Biaxial strain in the (001) plane required for a target volume per atom in W3Mo2 (Fmmm)

To find the biaxial strain in the (001) plane giving W3Mo2 (Fmmm) a volume per atom of 15.404 Å³ (tolerance 0.030 Å³), a series of PBEsol calculations was run in VASP 6.6.1. Only the settings -3, -2, -1 and 0 % can be run.

The first run, at 0 %, gives 15.580 Å³.
Stretching a crystal usually gives it more volume, and the value so far is too high. The next run accordingly uses −2 % and yields 15.227 Å³.
The linear estimate is −1.0 %. The next run is therefore at −1 %, and it gives 15.406 Å³.
This meets the target: at −1 % the value is 15.406 Å³, after three runs in total.